## Among crystals that contain titanium: which crystal has the density of states near the Fermi level we need

We have 9 crystals that contain titanium to choose from. We want one with a density of states near the Fermi level of 1.6 states/eV per atom, give or take 0.1 states/eV per atom. Each candidate is calculated in turn with LDA in VASP.

We already know the mean nearest-neighbour distance of each candidate from earlier calculations:

| candidate | structure | mean nearest-neighbour distance (Å) |
|---|---|---|
| TiTaN2 | P-6m2 | 2.1343 |
| Ti4ZnPt | C2/m | 2.6740 |
| HfTiNb2C2N2 | P3m1 | 2.1774 |
| HfTiPd2O6 | R3 | 1.9954 |
| TiTa | Cmmm | 2.7778 |
| SrTiNbPbO6 | I-4 | 2.0982 |
| TiFeNi4Pt2 | Pmmm | 2.5427 |
| TiNbW2Si4 | Pmm2 | 2.5549 |
| Ti2TaAl3 | P4/mmm | 2.7680 |

Earlier results give us a rule of thumb for crystals that contain titanium. When the mean nearest-neighbour distance is larger, the density of states near the Fermi level is mostly higher too. This guides which candidate we try. First up is Ti2TaAl3, with a density of states near the Fermi level of 0.7 states/eV per atom. We are below the target. So we look for a larger mean nearest-neighbour distance. TiTa, at 2.7778 Å, gives 1.6 states/eV per atom. The search is over after two runs: this crystal is the one we were looking for.